Screening crystals of the CsCl type for a wanted bulk modulus

We have 10 crystals of the CsCl type and want the one whose bulk modulus is 188.49 GPa, within 6.00 GPa. Each candidate gets its own PBEsol calculation in the unnamed plane-wave code, one after another. To start with, this is the volume per atom of each candidate from earlier calculations:

```
candidate  volume per atom (Å³)
YZn                        21.8
ZnCu                       12.3
VMo                        14.0
BePd                       10.9
AlCo                       11.2
LaAl                       26.4
ScAg                       19.3
LiGd                       25.1
LuAg                       21.5
LiAg                       15.0
```

What guides the choice is a trend in earlier results for crystals of the CsCl type: where the volume per atom is larger, the bulk modulus is mostly lower.

Beginning with ScAg, we get a bulk modulus of 92.50 GPa. Since that is too low, AlCo, with a smaller volume per atom of 11.2 Å³, is next. Result: 194.23 GPa. That settles it: this crystal is the one we were looking for.